Screening crystals that contain gallium by volume per atom

We searched 11 crystals that contain gallium for a volume per atom of 17.2 Å³ (tolerance 0.3 Å³), calculating one candidate after another with PBE in VASP.

The candidates with their known mean atomic mass:

\begin{tabular}{lrr}
\hline
candidate & structure & mean atomic mass (u) \\
\hline
GaInP2 & P-4m2 & 61.62 \\
AlGa2N3 & P1 & 34.74 \\
Ga2Te2S & I4/mmm & 85.34 \\
TaGaGeSe & P4/mmm & 100.57 \\
Al2GaAs3 & P1 & 58.08 \\
GaSb3 & P3m1 & 108.75 \\
Al2GaP3 & P31m & 36.10 \\
YGa3Te & P4mm & 85.13 \\
AlGa2P3 & P1 & 43.23 \\
AlGa3Ru & P4mm & 67.44 \\
NbGa2N2 & P4/mmm & 52.07 \\
\hline
\end{tabular}

Earlier results for crystals that contain gallium suggest that the volume per atom is mostly larger where the mean atomic mass is higher, and the search uses this as a guide. First up is Al2GaAs3: its volume per atom comes out at 23.6 Å³. That is too high, so next is a crystal with a lower mean atomic mass: AlGa2N3, at 34.74 u. It gives 11.4 Å³. Linearly, the target should lie at a mean atomic mass of about 45.84 u. The nearest remaining crystal is AlGa2P3 (43.23 u), which gives 20.9 Å³. A linear estimate from the last two points suggests a mean atomic mass near 39.92 u. The closest remaining candidate is Al2GaP3, at 36.10 u, giving 20.8 Å³. The closest result was 20.8 Å³, obtained for Al2GaP3. That is not close enough, as the results and the guiding rule indicate a mean atomic mass between 34.74 u and 36.10 u, and no candidate left untried lies in that range. The search therefore closes without a result.